## Strain along [111] under uniaxial stress required for a target c-axis lattice thermal conductivity at 300 K of CaO (rock salt)

Calculations with PBEsol in VASP 6.6.1 determine the strain along [111] under uniaxial stress at which the c-axis lattice thermal conductivity at 300 K of CaO (rock salt) comes to 28.6 W/(m K), within 0.3 W/(m K). Calculations are available only at -1.6, -0.8, +0.8 and +1.6 %.

First run: +0.8 %, with 24.6 W/(m K).

Since the result is too low and the direction is not yet known, a second run at -0.8 % follows, giving 27.6 W/(m K).

A linear estimate from the last two runs puts the target near -1.33 %. The closest setting available is -1.6 %, which gives 28.5 W/(m K).

The target 28.6 W/(m K) is met within the tolerance, which ends the search after three runs.